Searching among crystals that contain gallium for a given band gap

The task is to find, among 13 crystals that contain gallium, a crystal whose band gap is 3.3 eV to within 0.1 eV. Each candidate is calculated in turn with PBE, using VASP 6.6.1.

Earlier calculations already give the volume per atom for each candidate, as listed in the following table.

```
candidate      structure  volume per atom (Å³)
Ga3AlAs4            P3m1                23.695
AlGaIn2N4           Fmm2                13.446
Mn2GaAg4Pb          R-3m                18.455
GaAl3N4           P6_3mc                10.911
AlGaO3               R32                 9.421
GaInAsP               Pm                25.133
Al2Ga6Sb2AsP5         Pm                23.339
Eu3GaO             Pm-3m                24.271
ScGa2BAs4             Pm                22.305
ScAlGa2N4          P-42m                12.188
Sc2AlGaP4         P4/mmm                18.218
GaIn4Sb3P2           R3m                31.019
Al4GaN5             C2/m                 8.694
```

Earlier results for crystals that contain gallium show that those with a larger volume per atom mostly have a smaller band gap, and we use this to guide the choice of candidates.

1. Our first choice is AlGaIn2N4. Its band gap is 0.7 eV.
2. Because the value is below the target, we look for a smaller volume per atom and take Al4GaN5 (8.694 Å³). Its result is 3.3 eV.

The search among the crystals is complete, since this one meets the target of 3.3 eV.